Objective: find the biaxial strain in its plane at which the effective electron mass of Hf2GeSnO6 (single layer) reaches 1.168 mₑ within 0.007 mₑ. Each run is a PBEsol calculation in VASP. Runs are available only at the following settings: 0, +0.5, +1 and +1.5 %.

Run 1, at 0 %: 1.229 mₑ. Run 1 was made at an extreme setting, and its result was too high. The search therefore continues on one side only, with +0.5 %. Result: 1.170 mₑ. This meets the target within the tolerance, which concludes the search.